The task is to find the share of Al replaced by Ga at which AlN (rock salt) has a maximum zone-centre vibration frequency of 642.8 cm⁻¹, within 7.0 cm⁻¹, using PBEsol calculations in Quantum ESPRESSO 7.5. The calculations can only be run at a fixed set of settings: 0, 25, 50, 75 and 100 %.

The first run, at 25 %, gives 674.3 cm⁻¹. With the value too high and no direction yet known, the next calculation goes to 0 %. It returns 710.1 cm⁻¹.

Going by a straight line through the last two runs, the target should be near 47 %. The nearest setting, 50 %, produces 641.2 cm⁻¹. This lands close enough to the target of 642.8 cm⁻¹, and the search stops there.